At which biaxial strain in the (001) plane does AgI (zinc blende) reach a strain normal to the plane of 4.81 %, within 0.50 %? This is determined by calculations with GFN1-xTB in tblite 0.8.0. Calculations are available only at -3, -1.5, +1.5 and +3 %.

The search starts at +1.5 %, which gives -2.29 %. -3 % is chosen next. The value so far is too low, and a crystal that is stretched in a plane usually gets thinner across it. The run with -3 % gives 4.53 %. The result matches 4.81 % within the tolerance. The search ends after two runs.